The task is to find, among 8 point defects in crystals that contain oxygen, one with a change in volume per atom of 8.0 %, within 0.3 %. Candidates are calculated one by one with PBE in Quantum ESPRESSO.

The table lists the distance to the site's neighbours of each candidate. The values come from earlier calculations.

```
candidate   crystal structure                      defect  mean distance to neighbours (Å)
ZnCdO2                   P3m1  Al-doped, cell of 32 atoms                            1.843
SiGe2PbO8                  C2                     12.5% N                            1.899
KNbO3                     R3m                    8.33% Cl                            2.575
NaCoO2               P6_3/mmc                      25% Pb                            2.798
InAgSeO            I2_12_12_1                      25% Hg                            2.359
ZrMnO3                    R3c  Fe-doped, cell of 40 atoms                            2.171
Ba3SrNb2O9              P-3m1   W-doped, cell of 30 atoms                            1.904
TaNb3O8                  Cmmm  Cl-doped, cell of 24 atoms                            2.518
```

The choice rests on earlier results for point defects in crystals that contain oxygen. In these, the distance to the site's neighbours and the change in volume per atom mostly rise together. The search begins with SiGe2PbO8 with 12.5% N, whose change in volume per atom is 1.6 %. The last result is too low. So a crystal with a larger distance to the site's neighbours is next: Cl-doped TaNb3O8, with 2.518 Å. It gives 3.9 %. Too low. Next comes a crystal with a larger distance to the site's neighbours, NaCoO2 with 25% Pb (2.798 Å). Result: 9.6 %. The result is above the target. So the next pick is KNbO3 with 8.33% Cl, with a smaller distance to the site's neighbours of 2.575 Å. It gives 8.2 %. This crystal matches the target 8.0 %. The search stops after four runs.